The biaxial strain in the (001) plane at which WO3 (P2_1/c) reaches a target band gap

Runs with PBE in CP2K are used to determine the biaxial strain in the (001) plane at which WO3 (P2_1/c) has a band gap of 1.25 eV, within 0.02 eV. Runs can be carried out at 0, +1.5, +3 and +4.5 %, and nowhere in between.

The search begins at 0 %, which gives 1.16 eV. With the first result too low at an end of the range, only one side of the settings was left to try. Setting +1.5 % came next and yielded 1.19 eV.

A straight line through the last two runs reaches the target at about +4.5 %. The nearest available setting is +4.5 %, which gives 1.57 eV. The target lies between the results at +1.5 % and +4.5 %, so the next run is at +3 %, between the two. It gives 1.29 eV. The target of 1.25 eV falls between the results of two adjacent settings, +1.5 % and +3 %, and no available setting lies between these. Neither result is within the tolerance. The best available is +3 %, giving 1.29 eV, and a straight-line estimate places the target near +2.4 %.

The runs discussed, in the order in which they were done:

```
strain (%)  band gap (eV)
0                    1.16
1.5                  1.19
4.5                  1.57
3                    1.29
```